# Tuning the film height of WMo2TeSeS4 (single layer) by biaxial strain in its plane

At which biaxial strain in its plane does the film height of WMo2TeSeS4 (single layer) reach 3.651 Å, within 0.008 Å? This was determined by GFN1-xTB calculations in tblite. Only the following settings can be computed: -3, -1.5, 0, +1.5 and +3 %.

Starting at 0 %, the calculation returns 3.721 Å. This is above the target. Since a single run does not show which direction to take, a second run is made at -3 %, giving 3.802 Å. A straight line through the last two runs reaches the target at about +2.6 %. The nearest available setting, +3 %, gives 3.649 Å. The tolerance is satisfied with this run, which concludes the search after three runs.